Target: a band gap of 4.1 eV, within 0.2 eV. The candidates are 11 crystals that contain germanium. We run B3LYP calculations in VASP, one crystal after another. Before these calculations, all structures had been relaxed with LDA. Each candidate comes with a known mean atomic mass, shown here.

```
candidate  structure  mean atomic mass (u)
SiGe            Pmm2                    50
SiGeSn2O8       Immm                    39
ZnGeN2           R3m                    42
Si5GeN8          I-4                    23
Si3Ge5           R3m                    56
Hf2SiGeO8       C2/m                    49
Si2GeN4           P1                    26
SiGeSn2O8       C2/m                    39
GeSnO4          Cmmm                    43
Ge3N4           P31c                    39
HfSi4GeN8        R3m                    34
```

In earlier results for crystals that contain germanium, candidates whose mean atomic mass is higher mostly have a band gap that is smaller. We rely on this when choosing.

1. We start with Si3Ge5. The result is 1.5 eV.
2. The value falls short. SiGeSn2O8 (Immm) has a lower mean atomic mass, namely 39 u. We calculate it and get 3.9 eV.

The result is close enough to the target. So this crystal is the one we wanted.